Which of 14 crystals of space group Cm has a band gap of 2.29 eV, within 0.10 eV? To answer this, the band gap is calculated for one candidate at a time with HSE06 in VASP 6.6.1. The crystal structures were relaxed beforehand with PBEsol. The table below gives the mean atomic mass of each candidate, which is available in advance.

```
candidate	mean atomic mass (u)
Au5PS4Cl2	101.2
Al2GaInN4	36.8
Sc2Ge2Te3Se2	86.2
K3Na3Au6As4	104.2
Cs4P3Cl3	73.1
AlGa2BP4	37.6
Zn5Cd3S8	57.5
NbVWO8	41.4
Ge3PbSe4	92.6
Sc5AlN6	28.0
Sc2Sb2Te5Se	105.0
CsK3SeS5	48.9
Zn2MoSiO7	33.3
GaAgSe2	83.9
```

Among crystals of space group Cm, a higher mean atomic mass has mostly gone with a smaller band gap in earlier results. The choice of candidate follows this.

The search starts with K3Na3Au6As4, whose band gap is found to be 0.80 eV. The value is below the target. Moving to a lower mean atomic mass, the search turns to Cs4P3Cl3 (73.1 u), which gives 1.29 eV. Because the last result is too low, CsK3SeS5 is chosen next for its lower mean atomic mass, 48.9 u. It yields 2.28 eV. This crystal is therefore the one sought, and the search ends.